# Ti2Al5Co (P4/mmm): the pressure required for a given maximum atomic orbital moment

Calculations with LDA+SOC in VASP were used to find the pressure at which Ti2Al5Co (P4/mmm) has a maximum atomic orbital moment of 0.024 μB, within 0.001 μB. Structural relaxation had been carried out beforehand with PBEsol. Runs can only be carried out at the following settings: 0, 1.5, 3 and 4.5 GPa.

At 4.5 GPa, the first run gave 0.016 μB. Since the first run already used an extreme setting and its value came out too low, the search could only continue in one direction. The next run was made at 1.5 GPa, which gave 0.023 μB. With this result the target of 0.024 μB is reached within the tolerance, and the search was ended after two runs.